Using PET-MAD-S 1.6 in UPET, we calculate the density of 16 crystals of space group P-6m2 that contain oxygen one at a time until we find one that reaches 6.1 g/cm³ within 0.1 g/cm³.

We already know the mean atomic mass of all the candidates, and it is given in the following table.

| candidate | mean atomic mass (u) |
|---|---|
| MgGa2SiO6 | 29 |
| GaInBi2O6 | 70 |
| MgZnO2 | 30 |
| KSrCO3F | 29 |
| LaCuSO | 63 |
| Cr2CO | 33 |
| Al2InCuO4 | 37 |
| Li2VAgO4 | 30 |
| Li2AgSbO4 | 38 |
| KCdCO3F | 33 |
| BaSrO2 | 64 |
| Li2NbAgO4 | 35 |
| Rb6CuAuO2 | 81 |
| Cu3SeO2 | 50 |
| Lu2ScGaO6 | 56 |
| Nb4P2O | 64 |

For crystals of space group P-6m2 that contain oxygen, earlier results suggest that the mean atomic mass and the density tend to rise together: a higher mean atomic mass mostly comes with a higher density. This helps us choose among the candidates.

We start with Nb4P2O, whose density comes out as 6.8 g/cm³.

This is too high, so a crystal with a lower mean atomic mass is chosen next: Lu2ScGaO6, with a mean atomic mass of 56 u. It gives 7.5 g/cm³.

Contrary to the rule of thumb, Lu2ScGaO6 took us further from the target, which shows that the mean atomic mass does not decide everything. The search goes on. As the last result is too high, we pick Li2AgSbO4, whose mean atomic mass of 38 u is lower, and find 4.9 g/cm³.

The straight line through the two most recent results reaches the target at a mean atomic mass of about 46 u. Choosing the nearest remaining crystal, Cu3SeO2 with 50 u, we find 6.1 g/cm³.

Since this is within the tolerance of the target, this crystal is the one we were looking for.